## Finding the right band gap among crystals of space group Pnma

The task is to find, among 9 crystals of space group Pnma, one with a band gap of 4.0 eV, give or take 0.2 eV. Candidates are calculated one by one with PBE in CP2K. The structures used here come from an earlier relaxation with r2SCAN, a different method from the one used for the values.

What we do know beforehand is the mean atomic mass of every candidate, as follows.

| candidate | mean atomic mass (u) |
|---|---|
| Cs2Se | 114.9 |
| CsI3 | 128.4 |
| CdCO3 | 34.5 |
| YPt | 142.0 |
| CaCO3 | 20.0 |
| PtSi | 111.6 |
| IrSi | 110.2 |
| SrRuO3 | 47.3 |
| NiSi | 43.4 |

Earlier results for crystals of space group Pnma show that those with a higher mean atomic mass mostly have a smaller band gap, which helps to guide the choice.

We start with NiSi, which gives 0.0 eV. The result falls short, pointing to a crystal with a lower mean atomic mass. We take CaCO3, at 20.0 u, and obtain 4.8 eV. A straight line through the last two results puts the target at a mean atomic mass of about 23.9 u. The nearest of the remaining candidates is CdCO3, at 34.5 u, and it gives 2.8 eV. So the search stops short. Taken together with the rule that has guided it, the results so far place the wanted mean atomic mass between 20.0 u and 34.5 u, and not one of the candidates left to try lies there. Of everything calculated, CaCO3 came nearest, with 4.8 eV.